It is to be found which of 11 crystals of space group R3m reaches a maximum zone-centre phonon frequency without LO shift of 614.3 cm⁻¹ to within 10.0 cm⁻¹. For this, PET-OMAD-S calculations in UPET are run on one candidate at a time. The volume per atom of each candidate, as known from earlier calculations, is listed in the following table.

| candidate | volume per atom (Å³) |
|---|---|
| ScSbSe3 | 24.6 |
| Ga2SbP | 24.1 |
| Al2GaInBAs5 | 22.0 |
| Zn2Cd3Se2S3 | 23.8 |
| AlBSb2 | 23.1 |
| GaAuNCl | 15.2 |
| ZrNb2Si2N5 | 9.8 |
| NaCNO | 14.3 |
| Al3In2P5 | 22.4 |
| Ti2Ta3Si2C3 | 12.8 |
| GaSb3As3P | 31.3 |

In choosing candidates, use is made of earlier results for crystals of space group R3m, in which a lower maximum zone-centre phonon frequency without LO shift was mostly found where the volume per atom was larger.

A first calculation was made for Zn2Cd3Se2S3, giving 324.5 cm⁻¹.

The value is too low. The search moves to a smaller volume per atom. For Al2GaInBAs5, with 22.0 Å³, the result is 614.0 cm⁻¹.

This crystal is therefore taken to be the one sought, and the search is concluded after two runs.